Which of 11 crystals of space group P2_1/m has a maximum zone-centre phonon frequency without LO shift of 292.47 cm⁻¹, to within 30.00 cm⁻¹? We calculate the maximum zone-centre phonon frequency without LO shift one candidate at a time with PBEsol in the unnamed code.

Each candidate's mean atomic mass is available in advance, as listed below.

```
candidate,mean atomic mass (u)
AgMo,101.9
CoNiSiGe,54.6
NiCu2Ag,73.4
SrTiO3,36.7
HfSnS4,70.9
SiGeSnN4,39.4
Sn3P2N2,63.7
HfTiS4,59.1
Ge3P2N2,44.0
Si3P2N2,24.9
Nb4CN,66.3
```

In earlier results for crystals of space group P2_1/m, a higher mean atomic mass usually came with a lower maximum zone-centre phonon frequency without LO shift. The search makes use of this.

Our first choice is Si3P2N2, with a result of 992.26 cm⁻¹.

The result is above the target. Next is NiCu2Ag, with a higher mean atomic mass of 73.4 u, which gives 287.11 cm⁻¹.

So this is the crystal that matches the target of 292.47 cm⁻¹, and the search ends.